Finding the share of Ta replaced by Nb that gives NaTaO3 (cubic perovskite) a target band gap

We want the share of Ta replaced by Nb at which NaTaO3 (cubic perovskite) has a band gap of 2.2 eV, give or take 0.1 eV. The runs below use PBE in SIESTA. Only the following settings are available for the runs: 0, 33.3, 66.7 and 100 %.

At 66.7 % the result is 1.7 eV. Too low, but a single run doesn't show the trend. A second run at 33.3 % gives 1.9 eV. That step went the right way but not far enough, so the next run is further on, at 0 %. It gives 2.2 eV. That meets the target within the tolerance, and the search ends here.